**Selecting from films with (11-20) faces that contain sulfur by electron affinity**

The task is to find which of 11 films with (11-20) faces that contain sulfur has an electron affinity of 3.38 eV, within 0.04 eV. The electron affinity is calculated for one candidate at a time, with PBE in VASP. The calculations use crystal structures that had already been relaxed with another method, PBEsol.

Each candidate has already had its band gap calculated, and these earlier results are summarised below.

<table>
<tr><th>candidate</th><th>crystal structure</th><th>film</th><th>band gap (eV)</th></tr>
<tr><td>Pb5TeSeS3(11-20)</td><td>R3m</td><td>4.3 Å</td><td>1.6</td></tr>
<tr><td>Zn2TeS(11-20)</td><td>P3m1</td><td>8.1 Å</td><td>2.0</td></tr>
<tr><td>Ge2SnS3(11-20)</td><td>P3m1</td><td>7.7 Å</td><td>0.9</td></tr>
<tr><td>CdPbSeS(11-20)</td><td>R3m</td><td>8.2 Å</td><td>1.3</td></tr>
<tr><td>Sn5Se4S(11-20)</td><td>R-3m</td><td>4.2 Å</td><td>1.2</td></tr>
<tr><td>CrCdTeS(11-20)</td><td>P3m1</td><td>7.6 Å</td><td>0.3</td></tr>
<tr><td>MgZn2CdS4(11-20)</td><td>P3m1</td><td>9.8 Å</td><td>2.4</td></tr>
<tr><td>Cd5TeSeS3(11-20)</td><td>R3m</td><td>8.5 Å</td><td>1.4</td></tr>
<tr><td>InCuSeS(11-20)</td><td>P3m1</td><td>8.0 Å</td><td>0.6</td></tr>
<tr><td>LiGaS2(11-20)</td><td>P3m1</td><td>15.2 Å</td><td>1.4</td></tr>
<tr><td>ZnS(11-20)</td><td>wurtzite</td><td>7.6 Å</td><td>2.8</td></tr>
</table>

For films with (11-20) faces that contain sulfur, earlier results indicate that the band gap and the electron affinity mostly move in opposite directions, with a larger band gap going with a smaller electron affinity. We let this guide the search.

We start with Ge2SnS3(11-20) and obtain an electron affinity of 3.80 eV.

The result is too high, so we pick Cd5TeSeS3(11-20), which has a larger band gap of 1.4 eV. Its calculation gives 4.17 eV.

With Cd5TeSeS3(11-20), the value moved away from the target instead of towards it, which shows that the band gap is not the only factor. We continue the search. Since the result is above the target, we turn to a crystal with a larger band gap, namely ZnS(11-20) (2.8 eV). It gives 3.38 eV.

We have therefore found the crystal in question and can stop here.